We search 15 crystals of three elements for a transverse speed of sound of 1.760 km/s, within 0.200 km/s, using LDA calculations in GPAW 26.7.0, one candidate after another.

From earlier calculations, the volume per atom is already known for each candidate:

| candidate | structure | volume per atom (Å³) |
|---|---|---|
| GaCuO2 | R-3m | 10.781 |
| LaPdPb2 | P4/mmm | 24.352 |
| ScGaN2 | R-3m | 10.052 |
| Al4As3P | P-43m | 21.782 |
| Al4AsP3 | Pmm2 | 20.634 |
| AlInAs2 | R3m | 24.694 |
| AlFe2Sn | Heusler | 12.581 |
| Y4As2S3 | P-6m2 | 23.864 |
| ScAlN2 | R-3m | 9.490 |
| B2PN | P3m1 | 8.511 |
| HfAlNi2 | Heusler | 13.254 |
| MgNi2Sn | Heusler | 13.585 |
| Si3SnC4 | P-43m | 11.348 |
| Cd2TeSe | P-4m2 | 29.690 |
| NaLi2P | Heusler | 14.347 |

Earlier results for crystals of three elements show that those with a larger volume per atom mostly have a lower transverse speed of sound, and this guides the choice.

1. As a first candidate, Al4AsP3 gives 4.058 km/s.
2. Since the result is too high, we pick a crystal with a larger volume per atom, namely Cd2TeSe (29.690 Å³), and get 1.629 km/s.

The search among the candidates therefore ends with this crystal, whose result lies within the tolerance.